**Search for a target minimum direct gap among crystals of three elements**

Aim: find which of 9 crystals of three elements reaches a minimum direct gap of 1.105 eV, give or take 0.080 eV. Method PW91, program VASP 6.6.1, one crystal at a time. I collect the formation energy of each candidate from earlier calculations in the table below.

```
candidate	structure	formation energy (eV/atom)
MgGeN2	R-3m	-0.37
LaScO3	P3m1	-3.44
TaSbO5	Pm	-2.11
MgIn2O4	spinel	-1.96
Li3AuO	Pm-3m	-1.26
LaTaO4	P-4m2	-3.01
LaLuO3	I4/mcm	-3.56
TaNbO5	Pm	-2.77
MgPbSe2	R-3m	-0.90
```

Among crystals of three elements, a higher formation energy has mostly gone with a smaller minimum direct gap in earlier results, so I let the formation energy guide my choice.

Run 1 is LaTaO4, giving 2.629 eV.

The result is too high. Next is Li3AuO, with a formation energy of −1.26 eV/atom, which is higher. It gives 1.059 eV.

This is the crystal I was looking for, and the search ends after two runs.